Sought: a crystal among 14 crystals that contain tin with a density of 9.380 g/cm³, to within 0.200 g/cm³. Calculations use PBE in Quantum ESPRESSO, one candidate after another.

The known mean atomic masses of the candidates are listed below.

```
candidate           mean atomic mass (u)
LiSnTeSe (R3m)                        83
Sr2TiSnO6 (Pmm2)                      44
NaLaSn2O6 (Fm-3m)                     50
NiCuAgSn (F-43m)                      87
SnSiO4 (I-4)                          35
TiGe2SnO6 (Pmm2)                      41
Al3Sn (Cmmm)                          50
La2Au2SnAs (P-6m2)                   144
Cu2AuSn (F-43m)                      111
NaLaSn2O6 (I-42m)                     50
Cs4SnPb3I12 (I4/m)                   140
GeSnTeSe (P4/mmm)                     99
MgNb2SnO8 (Amm2)                      38
HfTi2SnO8 (Imm2)                      43
```

The choice rests on earlier results for crystals that contain tin, in which a higher mean atomic mass mostly comes with a higher density.

The first calculation, for Al3Sn, gives 4.188 g/cm³. That lies below the target. Choosing a higher mean atomic mass leads to Cs4SnPb3I12, at 140 u, which gives 4.610 g/cm³. That is too low, so a crystal with a higher mean atomic mass comes next: La2Au2SnAs, with 144 u. It gives 9.349 g/cm³. This crystal is the one that was looked for, so the search ends here.